Among 9 silver-doped crystals, one with a change in volume per atom of 0.9 % is sought. The tolerance is 0.1 %. Calculations run one by one with VASP and PBEsol. The table below lists one value per candidate. That value is the distance to the site's neighbours, taken from earlier calculations.

| candidate | crystal structure | defect | mean distance to neighbours (Å) |
|---|---|---|---|
| PdPtSi | I-4m2 | Ag-doped, cell of 24 atoms | 2.5352 |
| MgZn2CdS4 | P3m1 | Ag-doped, cell of 32 atoms | 2.4433 |
| RbCuO | I4/mmm | Ag-doped, cell of 36 atoms | 2.0473 |
| Mg2Al5 | I4/mmm | Ag-doped, cell of 35 atoms | 2.9175 |
| In2Au2SnSb | Pmm2 | Ag-doped, cell of 24 atoms | 3.1004 |
| Au2P3 | C2/m | Ag-doped, cell of 30 atoms | 2.3732 |
| In3Au2Sb | R3m | Ag-doped, cell of 24 atoms | 2.8763 |
| Al2CdSO3 | R-3m | Ag-doped, cell of 28 atoms | 2.2183 |
| LiBi | P4/mmm | Ag-doped, cell of 32 atoms | 3.1077 |

This search draws on earlier results for silver-doped crystals. In those, the change in volume per atom was mostly smaller when the distance to the site's neighbours was larger. The next candidate is chosen accordingly.

The search starts with Ag-doped MgZn2CdS4. The result is -0.9 %. The target is higher. Hence Ag-doped Al2CdSO3 is tried, whose distance to the site's neighbours is smaller at 2.2183 Å. Its value is -0.6 %. A result that is too low calls for a smaller distance to the site's neighbours. The candidate Ag-doped RbCuO has 2.0473 Å. It yields 0.9 %. This is the crystal sought. The search stops after three runs.